**Finding a crystal with a given formation energy among crystals that contain indium**

Among 13 crystals that contain indium, which one has a formation energy of -2.367 eV/atom, within 0.100 eV/atom? Calculations with PW91 in SIESTA 5.4.2 check one candidate at a time. Earlier calculations provide the volume per atom. The table shows it for each candidate.

| candidate | volume per atom (Å³) |
|---|---|
| MnInO3 (P6_3/mmc) | 12.14 |
| AlGaIn2N4 (I-4) | 13.60 |
| InCu2Ag (P3m1) | 16.08 |
| Al3In2Sb4P (R3m) | 30.87 |
| In2SeN (R-3m) | 19.14 |
| AlInNi2Cu2 (P3m1) | 14.07 |
| GaInAg2Te4 (Ama2) | 34.18 |
| Ga3In2P5 (R3m) | 23.42 |
| Al2GaInO6 (Cm) | 11.22 |
| AlInBi2 (Amm2) | 29.12 |
| AlInO3 (P6_3/mmc) | 11.38 |
| ScInN2 (P4/mmm) | 12.44 |
| In3SbAsP (Pm) | 30.95 |

Earlier results for crystals that contain indium help here. In these, the formation energy is mostly higher when the volume per atom is larger. The first candidate is In3SbAsP. Its formation energy comes out as -0.170 eV/atom. The result is above the target. We pick a crystal with a smaller volume per atom. This is Al2GaInO6, at 11.22 Å³. It gives -2.325 eV/atom. So this is the crystal we wanted. It meets -2.367 eV/atom.